The question here is which pressure gives AlCo (CsCl type) a lattice parameter a of 2.773 Å, within 0.004 Å. We calculate the lattice parameter a with PBE, using GPAW. Only the settings 0, 5, 10, 15 and 20 GPa are open to us for calculations.

The first run, at 0 GPa, gives 2.857 Å. So far the result is too high. We know that pressure usually shortens the lattice parameters. This points to 5 GPa, which yields 2.832 Å. Drawing a straight line through the last two results, we place the target at about 16.8 GPa. At 15 GPa, the nearest setting we can use, the result is 2.790 Å. A straight line through the last two runs reaches the target at about 19.0 GPa. The nearest available setting is 20 GPa, which gives 2.772 Å. This result, 2.772 Å at 20 GPa, lies close enough to 2.773 Å, and we stop after four runs.